# Controlling the band gap of PbTiO3 (I4/m) through the strain along [001] under uniaxial stress

Which strain along [001] under uniaxial stress brings the band gap of PbTiO3 (I4/m) to 2.325 eV, within 0.010 eV, was established by successive PBEsol calculations with VASP. Calculations are available only at -3.6, -2.4, -1.2 and 0 %, so the search is confined to these settings.

The search begins at 0 %, where the value is 2.175 eV.

With the first run placed at one end of the range of settings and its result too low, the remaining candidates all lay on one side, and the following run, at -2.4 %, gave 2.329 eV.

This is close enough to the target of 2.325 eV, and the search ended after two runs.